# Matching a target defect formation energy within gallium vacancies in crystals that contain selenium

Question: which of 9 gallium vacancies in crystals that contain selenium reaches a defect formation energy of 1.77 eV, within 0.04 eV? I answer it one calculation at a time, with PET-OMat-S+D3(BJ) in UPET.

I start from the maximum shifts of a host atom calculated earlier for each candidate.

| candidate | crystal structure | defect | max. shift of a host atom (Å) |
|---|---|---|---|
| Ga4TeSe2S | P3m1 | Ga vacancy (site 3 of 4), cell of 31 atoms | 1.567 |
| Ga4Se3S | R3m | Ga vacancy (site 3 of 4), cell of 31 atoms | 1.199 |
| GaInSeS | P3m1 | Ga vacancy (next to 1 Ga and 3 S), cell of 31 atoms | 0.665 |
| Ga2TeSe | P3m1 | Ga vacancy (site 1 of 8), cell of 47 atoms | 0.449 |
| GaSe | R3m | Ga vacancy (site 2 of 2), −1% biaxial strain in the (0001) plane, cell of 27 atoms | 1.211 |
| Ga2In2TeSe3 | P3m1 | Ga vacancy (site 2 of 2), −3% biaxial strain in the (0001) plane, cell of 31 atoms | 1.237 |
| GaInAg2Se4 | I-4 | Ga vacancy, cell of 31 atoms | 0.410 |
| Ga3InSe4 | P3m1 | Ga vacancy (site 3 of 3), cell of 31 atoms | 0.860 |
| Ga3In5Se5S3 | Cm | Ga vacancy (site 1 of 3), cell of 31 atoms | 1.232 |

Previous results for gallium vacancies in crystals that contain selenium link maximum shift of a host atom and defect formation energy. Those with a larger maximum shift of a host atom mostly have a lower defect formation energy, and I choose on that basis.

I begin with the Ga vacancy in GaInAg2Se4 and get a defect formation energy of 3.20 eV.

Too high. Moving to a larger maximum shift of a host atom, the next choice is the Ga vacancy in Ga2In2TeSe3 (1.237 Å), which yields 1.88 eV.

The result is above the target, so the next pick has a larger maximum shift of a host atom. That is the Ga vacancy in Ga4TeSe2S, with 1.567 Å, and it gives 1.20 eV.

The search did not find the crystal. I expect its maximum shift of a host atom to be between 1.237 Å and 1.567 Å, given the results so far and the rule that guided the search. No untried candidate lies in that window. The nearest was the Ga vacancy in Ga2In2TeSe3, at 1.88 eV.